Finding a target density for MgSiO3 (C2/c) by varying the biaxial strain in the (001) plane

We want to find the biaxial strain in the (001) plane at which MgSiO3 (C2/c) has a density of 2.922 g/cm³, allowing 0.005 g/cm³ either way. Each run is a calculation with PBE in Quantum ESPRESSO 7.5. Runs are available at -0.75, 0, +0.75 and +1.5 % and at no other settings.

To begin, we try 0 %. The result is 2.982 g/cm³. A value that is too high can be corrected with some basic physics: stretching a crystal usually lowers its density. So we move to +0.75 %. This gives 2.951 g/cm³. The straight line through our last two points crosses the target near +1.45 %. Running at +1.5 %, the closest setting, gives 2.920 g/cm³. That is within the tolerance, and no further runs are needed.